## Finding a crystal with a set density of states near the Fermi level among crystals of space group Pmmm

To find a density of states near the Fermi level of 0.364 states/eV per atom, within 0.020 states/eV per atom, among 11 crystals of space group Pmmm, we calculate the density of states near the Fermi level of single candidates in turn, with LDA (VWN) in FLEUR MaX-R8.1. Before these calculations, the structures were relaxed with a different method, PBEsol.

The following table gives the mean atomic mass of all candidates, known before the search begins.

```
candidate   mean atomic mass (u)
CoAgPtRu                  115.74
TaAlCoRu                   91.98
Ga3In5                     97.91
TiAlCoAg                   60.41
ZnAl6Pd                    41.71
Al4NiCu2Ru                 49.35
ZrTi2NbSi4                 49.03
Fe2NiPt                    91.37
TaCoIrRu                  133.29
ZrTi2VSi4                  43.78
ZrTi2TaSi4                 60.03
```

We let earlier results for crystals of space group Pmmm guide the choice. In those, a higher mean atomic mass mostly came with a higher density of states near the Fermi level. The search opens with ZrTi2NbSi4. Its density of states near the Fermi level is 0.577 states/eV per atom. The result is above the target. We therefore try ZnAl6Pd, with a lower mean atomic mass of 41.71 u, and obtain 0.347 states/eV per atom. This is the crystal we were looking for, and the search ends here after two runs.